The aim is to find which of 8 crystals that contain calcium has a formation energy of −2.2252 eV/atom, within 0.0400 eV/atom. The formation energy is calculated for one candidate at a time with PBEsol in VASP. Values of the volume per atom from earlier calculations are available for the candidates and are summarised below.

| candidate | volume per atom (Å³) |
|---|---|
| Ca2Mg4Se3S3 (P2/m) | 20.4 |
| Ca2BiCl (P3m1) | 34.2 |
| CaHfFe2O6 (R32) | 10.2 |
| Ca2IN (R-3m) | 22.1 |
| CaGe2O5 (P-1) | 11.4 |
| CaAl2Se4 (I-4) | 25.3 |
| CaScBiTe2Se2 (P2/m) | 29.2 |
| Rb2CaZnF6 (P4/mmm) | 15.8 |

For crystals that contain calcium, earlier results indicate that the formation energy is mostly higher when the volume per atom is larger. This rule guided the next choice. Ca2BiCl is calculated first. Its formation energy is −1.3797 eV/atom. The value is above the target, and Ca2IN, with a smaller volume per atom of 22.1 Å³, is tried next. It gives −1.3511 eV/atom. The result for Ca2IN moved away from the target, against the rule of thumb. The volume per atom therefore does not determine the result alone. Since the value is too high, the next candidate should have a smaller volume per atom. CaGe2O5 (11.4 Å³) is chosen and gives −2.2075 eV/atom. The target is met by CaGe2O5, with a value of −2.2075 eV/atom.